**Determination of the share of Sc replaced by Ga that gave Sc2GeO5 (C2/c) the wanted volume per atom**

The task was to find the share of Sc replaced by Ga at which the volume per atom of Sc2GeO5 (C2/c) reached 12.12 Å³, within 0.05 Å³. This was determined with r2SCAN calculations in the unnamed code. Only the settings 0, 33.3, 41.7, 91.7 and 100 % were available for runs.

Run one was done at 41.7 % and gave 12.00 Å³. The result fell short of the target, and a single run did not show which way to go. A second run at 91.7 % gave 11.15 Å³. The last two runs, joined by a straight line, indicated about 34.6 %. At 33.3 %, the closest available, the result was 12.13 Å³. That value lay within the tolerance, and the search was closed.